Finding a crystal with the required band gap among crystals of three elements

We seek, among 8 crystals of three elements, one with a band gap of 2.251 eV (tolerance 0.100 eV). Candidates are calculated one by one with PBE+D4 in VASP 6.6.1. Before these calculations, the structures were relaxed with r2SCAN. The table gives the known mean atomic mass of each candidate.

\begin{tabular}{lrr}
\hline
candidate & structure & mean atomic mass (u) \\
\hline
SrZnO2 & Pnma & 46.25 \\
CsRbO2 & Imm2 & 62.59 \\
Ga2HgS4 & Ama2 & 66.90 \\
GaAg6Sb & Pmm2 & 104.84 \\
SrMgO2 & Pnma & 35.98 \\
ZnCdTe2 & P3m1 & 108.25 \\
Ga3Sb2As & P3m1 & 87.94 \\
NaHO & P2\_1/m & 13.33 \\
\hline
\end{tabular}

For crystals of three elements, earlier results show the band gap is mostly smaller where the mean atomic mass is higher. That points the way.

Starting with ZnCdTe2, the calculated band gap is 0.712 eV. Too low, so Ga2HgS4 is tried next, with its lower mean atomic mass of 66.90 u. Result: 0.711 eV. For Ga2HgS4 the value moved the wrong way, so the mean atomic mass is clearly not the only factor. The search carries on. Since the value falls short of the target, we choose a lower mean atomic mass: SrMgO2 (35.98 u), which gives 3.675 eV. A straight line through the last two results puts the target at a mean atomic mass of about 50.83 u. Of those left, SrZnO2 is nearest (46.25 u) and gives 2.228 eV. That matches the target within the tolerance, and the search is complete after four runs.